# How to screen crystals of two elements for a target band gap

Using G0W0@LDA in ABINIT 10.8.3, we will calculate the band gap of 15 crystals of two elements one by one until we find one at 2.6 eV, allowing a deviation of 0.2 eV. The structures used here were relaxed beforehand with a different method, rev-vdW-DF2.

We already know the mean atomic mass of all candidates. It is listed below.

| candidate | mean atomic mass (u) |
|---|---|
| SnO (Pmn2_1) | 67 |
| GaN (P6_3/mmc) | 42 |
| BN (NiAs type) | 12 |
| WSe2 (P6_3/mmc) | 114 |
| GeS (R3m) | 52 |
| HfSe2 (CdI2 type) | 112 |
| BN (P6_3/mmc) | 12 |
| PtS2 (CdI2 type) | 86 |
| PbTe (rock salt) | 167 |
| PbSe (P6_3/mmc) | 143 |
| GeTe (rock salt) | 100 |
| PbS (rock salt) | 120 |
| PbO (Pmn2_1) | 112 |
| WS2 (P6_3/mmc) | 83 |
| BN (zinc blende) | 12 |

Since earlier results for crystals of two elements show that a higher mean atomic mass mostly comes with a smaller band gap, the mean atomic mass gives us a hint about where to look.

1. Starting with GeTe, the calculation yields 0.4 eV.
2. That falls short, so the next candidate is GaN, with a lower mean atomic mass of 42 u. Its result is 2.5 eV.

Here we have found the crystal we wanted, after two runs.